This section searches 10 crystals of space group Cmmm for a longitudinal speed of sound of 5.420 km/s within 0.060 km/s, calculating one candidate after another with EAM in LAMMPS. For every candidate the mean atomic mass is available in advance:

| candidate | mean atomic mass (u) |
|---|---|
| TiTaMo4 | 102.1 |
| FeCo2Ni | 58.1 |
| CoNiPd2 | 82.6 |
| CoAg | 83.4 |
| TiTa | 114.4 |
| FeCoNi2 | 58.0 |
| NiCu9Pt2 | 85.1 |
| Fe7NiPt8 | 125.6 |
| Al7Ag | 37.1 |
| Fe2NiPt | 91.4 |

Earlier results for crystals of space group Cmmm show that those with a higher mean atomic mass mostly have a lower longitudinal speed of sound. This guides the choice of the next candidate. The first run, on CoNiPd2, yields 4.885 km/s. Since the value lies below the target, FeCo2Ni is chosen for its lower mean atomic mass of 58.1 u. It yields 5.249 km/s. From a straight line through the two latest results, the mean atomic mass sought is about 46.6 u, so Al7Ag, whose mean atomic mass of 37.1 u is nearest among those remaining, is calculated next. It gives 5.761 km/s. A linear estimate gives about 51.1 u for the mean atomic mass required. Among the candidates not yet calculated, FeCoNi2 is closest at 58.0 u. Its result is 5.378 km/s. This is the crystal sought. The search is complete after four runs.